A longitudinal speed of sound of 8.1 km/s, to within 0.1 km/s, is the aim of a search among 13 crystals of space group Pm-3m that contain carbon. Candidates are calculated one at a time with PET-MAD-S 1.6 in UPET. For each candidate, the volume per atom from earlier calculations is shown in the table.

| candidate | volume per atom (Å³) |
|---|---|
| Sc3PbC | 18.805 |
| TaNb3C4 | 11.282 |
| Ti3TaC4 | 10.473 |
| Hf4BC3 | 12.833 |
| Ta3MoC4 | 10.906 |
| La3TlC | 28.186 |
| Ti4C3N | 10.050 |
| TaMo3C4 | 10.582 |
| Ca3TeC | 24.902 |
| TaV3C4 | 9.632 |
| Sc3SnC | 18.482 |
| Zr4CN3 | 12.371 |
| Sc3CdC | 18.558 |

Earlier results for crystals of space group Pm-3m that contain carbon show that a larger volume per atom mostly goes with a lower longitudinal speed of sound. This is used to guide the choice.

The first candidate is Sc3CdC, for which a longitudinal speed of sound of 6.5 km/s is obtained. This is too low, so a crystal with a smaller volume per atom is taken next: Zr4CN3, with 12.371 Å³. It gives 7.6 km/s. As the value is too low, Ti3TaC4 is calculated next, its volume per atom being smaller at 10.473 Å³. The result is 8.1 km/s. With this result, the search is concluded. This crystal meets the target.